Among 13 crystals of space group Cm that contain sulfur, we search for one with a density of 4.78 g/cm³, within 0.10 g/cm³, calculating each candidate in turn with PET-OMat-S+D3(BJ) in UPET 0.3.1.

For each candidate, the table lists the mean atomic mass, which is known beforehand.

```
candidate,mean atomic mass (u)
Sn4Se5S3,80
Cd3HgTe2SeS,113
AlGa3S6,43
Mo4Se7S,81
In3Se2S,89
Bi3SbTe5S,142
Zn2SeS,60
In6Te4Se3S2,100
Zr2Hf2SeS7,70
Bi6Te4Se3S2,138
Mo4Te3S5,77
Bi6Te3Se2S4,128
SnSeS,77
```

The search draws on a trend in earlier results for crystals of space group Cm that contain sulfur. Those with a higher mean atomic mass mostly show a higher density.

Bi6Te3Se2S4 goes first, with a density of 7.40 g/cm³. Since the value lies above the target, we choose Zn2SeS for its lower mean atomic mass, 60 u. Its result is 4.78 g/cm³. This crystal fits the target, and the search finishes after two runs.